**Which of the crystals of space group P-3m1 has the maximum zone-centre phonon frequency without LO shift we want?**

There are 16 crystals of space group P-3m1 to choose from, and the target is a maximum zone-centre phonon frequency without LO shift of 415.84 cm⁻¹, within 20.00 cm⁻¹. Each candidate gets its own PET-OMat-S calculation in UPET 0.3.1. Previous calculations supply the bulk modulus for all of the candidates, collected here.

| candidate | bulk modulus (GPa) |
|---|---|
| Ti2TaC2N | 264.8 |
| Ga3Ag2 | 65.4 |
| NiAuSb2 | 92.3 |
| Zr4Al2CN | 123.3 |
| Cd2SnS3 | 62.7 |
| Ba2SrSi6 | 51.8 |
| Hf4In2BO | 106.5 |
| CuPdSn2 | 87.1 |
| HfNb2CN2 | 232.8 |
| HfTaAlC | 154.9 |
| Nb2GaAsS4 | 71.4 |
| ZrW2N3 | 307.2 |
| TiTa2CN2 | 284.0 |
| AlIn2As3 | 62.3 |
| VWN2 | 349.6 |
| Rb3BrCl2 | 15.2 |

Previous results offer a hint for crystals of space group P-3m1: where the bulk modulus is higher, the maximum zone-centre phonon frequency without LO shift is mostly higher too. The first candidate is Ti2TaC2N, and its maximum zone-centre phonon frequency without LO shift comes out as 647.93 cm⁻¹. Too high, then. Next is HfTaAlC, whose bulk modulus of 154.9 GPa is lower, and it yields 640.06 cm⁻¹. Since the value is above the target, Ba2SrSi6 follows, its bulk modulus of 51.8 GPa being lower. It returns 403.87 cm⁻¹. That matches the target of 415.84 cm⁻¹, so this crystal is the one sought.